Target: a minimum direct gap of 3.48 eV ± 0.02 eV for MgZn2O3 (Imm2). Setting varied: pressure. Method: HSE06@PBE, run in GPAW 26.7.0. Structures had been relaxed with r2SCAN before these calculations. Only the settings 0, 5, 10, 15 and 20 GPa are available for runs.

The first run, at 0 GPa, gives 3.27 eV. The value from the first run, taken at an end of the range, is too low. This leaves the settings on one side only, and 5 GPa comes next, giving 3.38 eV. Drawing a straight line through the last two results puts the target near 9.5 GPa. The run at 10 GPa, the nearest setting, gives 3.48 eV. The target 3.48 eV is met within the tolerance, and the search ends.